This search addresses the biaxial strain in the (100) plane at which GaAlN2 (Cm) attains a density of 4.65 g/cm³ (tolerance 0.01 g/cm³), using VASP 6.6.1 at the r2SCAN level. No settings other than -0.75, 0, +0.75 and +1.5 % were available for the calculations.

The first run, at 0 %, gives 4.75 g/cm³. Because stretching a crystal usually lowers its density and the current value was too high, +0.75 % was chosen for the next run, giving 4.69 g/cm³. A linear estimate from the last two runs places the target near +1.25 %, so the closest available setting, +1.5 %, is used next and yields 4.64 g/cm³. The target of 4.65 g/cm³ is thus met within the tolerance, and no further runs were required.

All runs described above are listed in the table below in the order in which they were performed.

```
strain (%)  density (g/cm³)
0                      4.75
0.75                   4.69
1.5                    4.64
```